To find the pressure at which Al4SbAsP2 (Pmm2) has a band gap of 0.87 eV (within 0.02 eV), calculations were run with GLLB-SC using GPAW. The calculations use structures that had first been relaxed with PBE. Within this data set, results can only be looked up at 0, 1.5, 3 and 6 GPa.

The first run, at 3 GPa, gives 1.05 eV. The result lies above the target. To learn which way to go, a second run is made at 1.5 GPa, giving 1.14 eV.

A straight line through the last two runs reaches the target at about 6.0 GPa. The nearest available setting is 6 GPa, which gives 0.88 eV. The result is within the tolerance, so the search stops here.